At which strain along [010] under uniaxial stress does the transverse strain of Nb2PtIrMo4 (Pm) come to -0.194 %, within 0.040 %? We answer this with calculations using LDA in VASP. Calculations were possible only at -1.6, -0.8, +0.8 and +1.6 %.

At -1.6 %, the first calculation gives 0.421 %. The value so far is too high. Since a crystal that is stretched in one direction usually shrinks across it, the next setting should lie on the side that corrects this, so we try +0.8 %, which gives -0.199 %. Since the result now agrees with the target within the tolerance, no further runs are needed.